Using PBE+D3(BJ) in VASP 6.6.1, we look for the number of layers at which the minimum direct gap of HfSe2 (CdI2 type) comes to 1.411 eV, with a tolerance of 0.004 eV. Our runs are limited to the settings 1, 2, 3 and 5 layers.

At 3 layers, our first run yields 1.391 eV. The result falls short of the target. To find the direction, we need a second run, and at 2 layers it gives 1.414 eV. This meets the target of 1.411 eV within the tolerance, and the search finishes after two runs.